Candidates: 16 crystals that contain zinc. Target: a band gap of 2.534 eV, within 0.100 eV. Method mBJ, code VASP, one candidate per run. The structures used here come from an earlier relaxation with r2SCAN. The table below lists the mean atomic mass already known for each candidate.

```
candidate,mean atomic mass (u)
MgZn3Cd4O8 (P1),49.9
ZrZnCu2Se3S (P1),69.1
Zn2Hg3Te4Se (Cm),132.2
Mg3Zn3In4N8 (C2),46.7
MgZnCdO3 (P1),41.7
Zn2AlGa3O8 (R-3m),35.4
CaZn3O4 (Pmm2),37.5
Mg3ZnSi2Ge2N8 (P1),28.2
ZnAl2In2CdO8 (Imm2),42.1
ZnCd5S6 (C2/m),68.3
Zn5CdTe6 (Cm),100.4
MgZnCd2Se4 (P1),78.8
ZnHgTeSe (P3m1),118.1
Mg3ZnCd4O8 (P1),44.7
Zn4TeSe3 (P3m1),78.3
Mg6ZnCdS8 (P-1),36.3
```

The choice follows a trend seen in earlier results for crystals that contain zinc: where the mean atomic mass is higher, the band gap is mostly smaller.

Starting with CaZn3O4 gives a band gap of 3.128 eV. The value is above the target, so MgZn3Cd4O8 comes next. Its mean atomic mass, 49.9 u, is higher, and its result is 1.917 eV. The straight line through the last two results reaches the target at a mean atomic mass of about 43.6 u, and Mg3ZnCd4O8 (44.7 u) is closest among those left. It gives 2.485 eV. This is the crystal sought, and the search ends.